The aim was to identify the thickness of a film with (110) faces at which BAs (zinc blende) has an ionisation energy of 5.06 eV, within 0.01 eV. To this end, PBEsol calculations were carried out with VASP 6.6.1. No runs are possible at settings other than 6.7, 11.8, 16.9 and 21.9 Å.

At 16.9 Å, a value of 5.08 eV was obtained.

The first result is above the target, so a second point at 6.7 Å was calculated to find the direction of change. A value of 5.25 eV was obtained.

The last step went in the wrong direction, so 21.9 Å, on the other side, was tried next. It gave 5.06 eV.

Agreement within the tolerance was thereby reached after three runs, and the search was ended.